Finding the share of O replaced by S that gives LiNbO2 (P6_3/mmc) a set lattice parameter a

The lattice parameter a of LiNbO2 (P6_3/mmc) depends on the share of O replaced by S. We look for the setting that gives 3.300 Å, within 0.020 Å. Each run uses r2SCAN in VASP. Our data set gives results at 0, 12.5, 50, 87.5 and 100 % only.

Run one uses 12.5 % and yields 2.958 Å. We fall short of the target. A second run at 50 % shows the direction. It gives 3.120 Å. We draw a straight line through the last two results. It hits the target near 92 %. We run at 87.5 %, the closest setting, and get 3.305 Å. This lies within the tolerance of the target, so the search ends.